At which strain along [001] under uniaxial stress does the volume per atom of Ag3Sb (Pmm2) reach 19.703 Å³, to within 0.006 Å³? We answer this with r2SCAN calculations in GPAW 26.7.0. Only the settings -2, -1, 0, +1 and +2 % are available for runs.

We start at 0 % and obtain 19.763 Å³. The current result is too high. We know that stretching a crystal usually gives it more volume, so we move to -2 %, and the value there is 19.705 Å³. That is within the tolerance, which ends the search after two runs.